### A search among crystals that contain lanthanum for a target formation energy

Calculations with SevenNet-0 in SevenNet 0.13.0 are used to find, among 12 crystals that contain lanthanum, a crystal with a formation energy of -3.59 eV/atom, within 0.10 eV/atom. The candidates are treated one at a time.

Each candidate is listed below together with its mean atomic mass, which is already known.

| candidate | structure | mean atomic mass (u) |
|---|---|---|
| La3YSc4O12 | Pm | 43.9 |
| Ba2LaTaO6 | C2/m | 69.1 |
| LaYCo4P4 | C2/m | 58.7 |
| LaCrGe3 | P6_3/mmc | 81.8 |
| LiLaO2 | P3m1 | 44.5 |
| LaMgGa | P-6m2 | 77.6 |
| RbLaHf2O6 | Amm2 | 67.7 |
| LaMnFeIr2As12 | P-1 | 90.2 |
| La2Ti3AuSi4 | P-4m2 | 73.1 |
| La2ScTiO6 | R-3 | 46.7 |
| La2CuS4 | I4/mmm | 67.1 |
| NaLaHf2O6 | I-42m | 61.5 |

Earlier results for crystals that contain lanthanum show that those with a higher mean atomic mass mostly also have a higher formation energy. This tendency guides the choice of candidates here.

As the first candidate, La2Ti3AuSi4 is calculated, yielding a formation energy of -0.74 eV/atom. Since the result exceeds the target, the next candidate is chosen with a lower mean atomic mass. This is LiLaO2, with a mean atomic mass of 44.5 u, and its calculation yields -2.73 eV/atom. The result is above the target, which points to a crystal with a lower mean atomic mass. For La3YSc4O12, with a mean atomic mass of 43.9 u, the value obtained is -3.57 eV/atom. This crystal is therefore the one that was sought, and the search ends after three runs.